Identifying a candidate with the required formation energy among crystals that contain sodium

Among 8 crystals that contain sodium, one is sought whose formation energy equals -0.640 eV/atom to within 0.090 eV/atom. Calculations with WC in SIESTA are made for a single candidate at a time. The mean nearest-neighbour distance of each candidate is known from earlier calculations and is listed below.

| candidate | structure | mean nearest-neighbour distance (Å) |
|---|---|---|
| Na2O | Pn-3m | 2.1644 |
| KNaO | half-Heusler | 2.6034 |
| NaLiTe2 | P3m1 | 2.9923 |
| Na2SnBi5 | I4/mmm | 3.4524 |
| NaTi2O4 | spinel | 2.0295 |
| NaLiCu2Te2 | P-3m1 | 2.7529 |
| NaSc2AgO4 | C2/m | 2.1883 |
| Na2TaNbO6 | R-3 | 2.0684 |

In earlier work on crystals that contain sodium, those with a larger mean nearest-neighbour distance were mostly found to have a higher formation energy. Candidates are picked with this in mind.

1. A first calculation, for Na2SnBi5, returns -0.154 eV/atom.
2. The result lies above the target. The next choice, NaLiTe2, has a smaller mean nearest-neighbour distance of 2.9923 Å and gives -0.672 eV/atom.

This crystal is therefore the one being looked for.